Calculations with PET-OMAD-S in UPET are used to track down the strain along [100] under uniaxial stress at which the transverse strain of Nb2Se3 (P2_1/m) comes to 0.7 %, allowing a margin of 0.1 %. Because runs can only be performed at -2.4, -1.2, +1.2 and +2.4 %, the question comes down to choosing among these settings.

The first run, at +1.2 %, gives -0.4 %.

So far the result is too low. Physics offers a guide here: a crystal that is stretched in one direction usually shrinks across it. Following that hint, the next run uses -2.4 % and yields 0.7 %.

The result sits close enough to the target to count as a hit, and the search finishes after two runs.